Picking a crystal from crystals of space group R-3m by its maximum zone-centre phonon frequency without LO shift

Calculations with SevenNet-0 in SevenNet 0.13.0, one candidate at a time, are used to find which of 14 crystals of space group R-3m has a maximum zone-centre phonon frequency without LO shift of 302.1 cm⁻¹, allowing 20.0 cm⁻¹. What earlier calculations tell us about the volume per atom of the candidates is summarised in this table.

| candidate | volume per atom (Å³) |
|---|---|
| Sc3Zn2AlO8 | 11.6 |
| Al2Mo5 | 15.6 |
| NaYF4 | 14.4 |
| NaCu3O2 | 14.7 |
| NaCoO2 | 9.6 |
| Nb2Fe3Mo | 14.2 |
| NiRuSi4 | 14.3 |
| Ni4N | 9.9 |
| ZnPbSe2 | 24.3 |
| Sc6InN7 | 11.7 |
| HfNbC2 | 11.9 |
| CuBiTe2 | 27.1 |
| Zr5Hf2N7 | 12.1 |
| YAl4N5 | 9.8 |

For crystals of space group R-3m, previous calculations show that those with a larger volume per atom usually have a lower maximum zone-centre phonon frequency without LO shift, and the search makes use of this trend.

1. For Ni4N, the first crystal tried, the result is 451.6 cm⁻¹.
2. That is too high, so the next candidate should have a larger volume per atom: NiRuSi4, with 14.3 Å³. It gives 262.8 cm⁻¹.
3. Following a straight line through the last two points leads to a volume per atom of about 13.4 Å³. The best match left is Nb2Fe3Mo, with 14.2 Å³, and the calculation returns 297.6 cm⁻¹.

That is within the tolerance, so this crystal is the one the search was looking for, found after three runs.